### Tuning the band gap of NaHO (P2_1/m) by strain along [001] under uniaxial stress

The question is which strain along [001] under uniaxial stress brings the band gap of NaHO (P2_1/m) to 2.81 eV, within 0.01 eV. Each run uses PBE in VASP. Only the settings -1.6, -0.8, 0, +0.8 and +1.6 % are available for runs.

The first run, at −0.8 %, gives 2.88 eV. One run cannot tell which way lowers the value. A run at 0 % gives 2.85 eV. On a straight line through the last two points, the target lies at about +1.07 %. A run at the nearest setting, +0.8 %, gives 2.83 eV. The last two runs, joined by a straight line, point to about +1.60 %. +1.6 % is the closest available and gives 2.81 eV. The result lies within tolerance, and the search is complete after four runs.

Table of runs, in order of execution:

| strain (%) | band gap (eV) |
|---|---|
| −0.8 | 2.88 |
| 0 | 2.85 |
| 0.8 | 2.83 |
| 1.6 | 2.81 |